Sn (diamond) and its mean nearest-neighbour distance: a scan of pressure

Runs with r2SCAN in VASP are used to determine the pressure at which Sn (diamond) has a mean nearest-neighbour distance of 2.80 Å, within 0.01 Å. Results can only be obtained for 0, 0.5, 1 and 2 GPa.

At 0 GPa, the first calculation gives 2.84 Å.

At this stage the result is too high. It is known that pressure usually brings the atoms closer together, so the search moved to 0.5 GPa, which gave 2.83 Å.

A straight line through the last two runs reaches the target at about 2.00 GPa. The nearest available setting is 2 GPa, which gives 2.80 Å.

The result is within the tolerance, and no further runs are needed.